**Search among crystals that contain yttrium for a given effective electron mass**

One candidate at a time, r2SCAN calculations in the unnamed plane-wave code are used to find which of 11 crystals that contain yttrium reaches an effective electron mass of 0.30 mₑ, to within 0.02 mₑ.

Values of minimum direct gap for the candidates are known from earlier calculations and are given in the following table.

| candidate | minimum direct gap (eV) |
|---|---|
| Cs2YAgF6 (Fm-3m) | 4.122 |
| YMg2TaO6 (P4/mmm) | 1.286 |
| RbYSeO (Pmm2) | 1.198 |
| YGa2N3 (P-3m1) | 1.821 |
| YInF6 (P4/mmm) | 5.843 |
| YGa4N5 (C2/m) | 2.030 |
| La4Y2O9 (R3) | 4.523 |
| LaYGa2O6 (I-42m) | 4.163 |
| YIn4N5 (C2/m) | 0.968 |
| Y2ScGaN4 (R-3m) | 1.801 |
| YSc2InN4 (I-4m2) | 1.174 |

In earlier results for crystals that contain yttrium, the effective electron mass is mostly larger where the minimum direct gap is larger. This was taken as a guide for the search among crystals that contain yttrium.

For La4Y2O9, taken first, the effective electron mass is found to be 1.14 mₑ.

This is too high, so a crystal with a smaller minimum direct gap is taken next: YIn4N5, with 0.968 eV. It gives 0.11 mₑ.

Linear estimate: minimum direct gap about 1.624 eV. The closest remaining candidate is Y2ScGaN4, at 1.801 eV. Result: 0.35 mₑ.

Too high. Next is YMg2TaO6, whose minimum direct gap is smaller (1.286 eV). Result: 0.31 mₑ.

The crystal sought is therefore this one. No further candidates were examined.